For TaWTe2Se2 (P3m1), the pressure is varied until the lattice parameter a reaches 3.437 Å, within 0.005 Å. Each value comes from rev-vdW-DF2 in VASP. Runs are restricted to 0, 2, 4 and 8 GPa, and no other settings can be requested.

The first run, at 0 GPa, gives 3.490 Å.
The value so far is too high. Since pressure usually shortens the lattice parameters, the next setting is 2 GPa, which gives 3.461 Å.
From a linear estimate the target lies at about 3.7 GPa. Running at the nearest setting, 4 GPa, yields 3.435 Å.
The result lies within the tolerance, and the search ends after three runs.

The runs discussed on this page are summarised in the table below, in the order they were made.

| pressure (GPa) | a (Å) |
|---|---|
| 0 | 3.490 |
| 2 | 3.461 |
| 4 | 3.435 |